# Screening crystals that contain copper by maximum zone-centre phonon frequency without LO shift

I am looking for a crystal among 12 crystals that contain copper whose maximum zone-centre phonon frequency without LO shift is 421.6 cm⁻¹, within 9.0 cm⁻¹. Each candidate is calculated in turn with PET-OMat-S in UPET 0.3.1. The following table gives the known mean atomic mass for every candidate.

| candidate | structure | mean atomic mass (u) |
|---|---|---|
| Al8Ni6CuPt | Pmmm | 51.66 |
| Mg3Cu3SeS5 | P3m1 | 41.90 |
| CuRhAs | P-62m | 80.46 |
| Al4CuAg | Cmmm | 46.56 |
| NaLi2CuMoSe4 | P-42m | 56.92 |
| CuAgCl2 | P3m1 | 60.58 |
| Cu2AgSb | F-43m | 89.18 |
| MnCu7Sb4 | Amm2 | 82.23 |
| V2MnCuS7 | C2 | 40.44 |
| Al3Cu2Ru | P4/mmm | 51.52 |
| In2Cu2AgAu | P-6m2 | 110.26 |
| CoNiCu2 | I-4m2 | 61.18 |

The choice is guided by earlier results for crystals that contain copper. In these, crystals with a higher mean atomic mass mostly have a lower maximum zone-centre phonon frequency without LO shift.

Starting with NaLi2CuMoSe4, the maximum zone-centre phonon frequency without LO shift is 344.1 cm⁻¹. That is too low, so the next candidate should have a lower mean atomic mass: V2MnCuS7, with 40.44 u. It gives 416.1 cm⁻¹. The search is complete after two runs, since this crystal is the one that was looked for.